This memo reports a search among 14 films with (100) faces that contain selenium for one with an ionisation energy of 5.23 eV, to within 0.06 eV. Candidates are calculated one after another with HSE06 using the unnamed code. For each candidate, the mean nearest-neighbour distance is already known from earlier calculations:

| candidate | crystal structure | film | mean nearest-neighbour distance (Å) |
|---|---|---|---|
| SrAlGaSe4(100) | P4/nbm | 3.8 Å | 2.5184 |
| Cd3Hg2SeS4(100) | I-4m2 | 8.3 Å | 2.4988 |
| Zn4CdTe4Se(100) | Imm2 | 8.6 Å | 2.5613 |
| CdHg2Se2S(100) | Cmc2_1 | 6.4 Å | 2.5692 |
| Cd4HgTe4Se(100) | Imm2 | 9.1 Å | 2.7217 |
| Ag2SnSeS2(100) | Cmc2_1 | 6.1 Å | 2.4096 |
| Ba2HfSe4(100) | I4/mmm | 5.1 Å | 2.7566 |
| Mg2ZnCdSe4(100) | I-42m | 14.8 Å | 2.4623 |
| Ag3PSe4(100) | Pmn2_1 | 11.8 Å | 2.3629 |
| Mg2CdSeS2(100) | Cmc2_1 | 6.2 Å | 2.4198 |
| MgSn2Pb2Se5(100) | Imm2 | 8.3 Å | 2.7136 |
| ZnCd4Te4Se(100) | I-4m2 | 6.7 Å | 2.6979 |
| Zn4BeTe2Se3(100) | Imm2 | 6.1 Å | 2.4144 |
| Pb7Se2S5(100) | C2/m | 8.2 Å | 2.7335 |

Within films with (100) faces that contain selenium, the mean nearest-neighbour distance and the ionisation energy have tended to move in opposite directions: those with a larger mean nearest-neighbour distance mostly have a lower ionisation energy. This informs the choice. First up is Ag2SnSeS2(100), at 6.43 eV. The value is above target. A larger mean nearest-neighbour distance should help, so ZnCd4Te4Se(100) (mean nearest-neighbour distance 2.6979 Å) was run next and gives 5.73 eV. Next, Ba2HfSe4(100), picked for its larger mean nearest-neighbour distance of 2.7566 Å because the last value was too high. It returns 5.23 eV. This is the crystal the search was looking for, so it ends here.